The task is to find which of 14 crystals that contain iron has a shear modulus of 82.8 GPa, within 3.0 GPa. We calculate the shear modulus for one candidate at a time with MACE-MPA-0 in MACE. We start from the volume per atom of each candidate, which earlier calculations provide. The table shows the values.

<table>
<tr><th>candidate</th><th>structure</th><th>volume per atom (Å³)</th></tr>
<tr><td>FeCo3Si4</td><td>R3</td><td>10.680</td></tr>
<tr><td>La2AlFeO6</td><td>R-3</td><td>11.851</td></tr>
<tr><td>Cr3Fe3Ge2</td><td>P-6m2</td><td>11.753</td></tr>
<tr><td>Fe5CoNiPt</td><td>P4/mmm</td><td>12.378</td></tr>
<tr><td>Fe3Co2Ni</td><td>P2/m</td><td>11.698</td></tr>
<tr><td>Fe3Co2</td><td>I4/mmm</td><td>11.716</td></tr>
<tr><td>Fe4Ni3</td><td>C2/m</td><td>11.590</td></tr>
<tr><td>Ga4Fe</td><td>Im-3m</td><td>16.700</td></tr>
<tr><td>MnFe3B4</td><td>Pm</td><td>7.801</td></tr>
<tr><td>FeNi2Te4</td><td>spinel</td><td>21.491</td></tr>
<tr><td>MnFeCo6Ni6Pt2</td><td>I-42m</td><td>11.774</td></tr>
<tr><td>Fe2Ni3Pt3</td><td>C2/m</td><td>13.260</td></tr>
<tr><td>ThFe2SiC</td><td>Cmcm</td><td>14.116</td></tr>
<tr><td>AlGaFe4B4</td><td>Cmmm</td><td>8.817</td></tr>
</table>

Among crystals that contain iron, a larger volume per atom mostly goes with a lower shear modulus, according to earlier results. That helps us decide which candidate to try.

The search begins with MnFe3B4. Its shear modulus is 162.3 GPa. Since the result is too high, the next candidate should have a larger volume per atom. We take ThFe2SiC (14.116 Å³) and get 63.1 GPa. Fitting a straight line to the last two results gives a volume per atom of about 12.862 Å³. The best match left is Fe2Ni3Pt3 (13.260 Å³), which comes out at 74.5 GPa. A linear estimate from the last two results points to a volume per atom of roughly 12.637 Å³. The closest candidate left is Fe5CoNiPt, at 12.378 Å³, which gives 59.4 GPa. The result for Fe5CoNiPt breaks the rule of thumb, a reminder that the volume per atom is not the only factor. The search continues. To bring the result up, we choose FeCo3Si4, whose volume per atom of 10.680 Å³ is smaller. Its result is 135.7 GPa. The last two results give a linear estimate of about 11.857 Å³ for the volume per atom. Of the crystals still left, La2AlFeO6 is closest at 11.851 Å³. Its result is 81.0 GPa. This is the crystal we were looking for, so the search stops here.